The aim of this search is to find the share of Ge replaced by C at which the volume per atom of SiGe (zinc blende) reaches 15.72 Å³, within 0.60 Å³. The question is answered with PET-OMat-S calculations in UPET. It should be kept in mind that the runs are restricted to the settings 0, 25, 50, 75 and 100 %.

At 100 %, the first run gives a value of 10.48 Å³. The search began at one of the two extreme settings, and the value obtained there was too low. This leaves only the settings on a single side as options, and 75 % was run next. It gave 12.86 Å³.

By a linear estimate from the two most recent runs, the target lies at about 45 %. The calculation at the nearest available setting, 50 %, gives 15.34 Å³. The value now agrees with the target of 15.72 Å³ within the tolerance, and the search is complete after three runs.